The question was at which biaxial strain in the (001) plane the band gap of AlGa2N3 (Cm) reached 2.445 eV, within 0.010 eV. I answered it with calculations using PBE in ABINIT 10.8.3. Runs were possible at -0.75, 0, +0.75 and +1.5 % and at no other settings.

My first run was at 0 %. It gave 2.409 eV. Too low, and one point was not enough to know the direction. A second run at +0.75 % gave 2.345 eV. A straight line through the last two runs reached the target at about -0.42 %. The nearest available setting was -0.75 %, which gave 2.451 eV. The result was within the tolerance, which ended the search after three runs.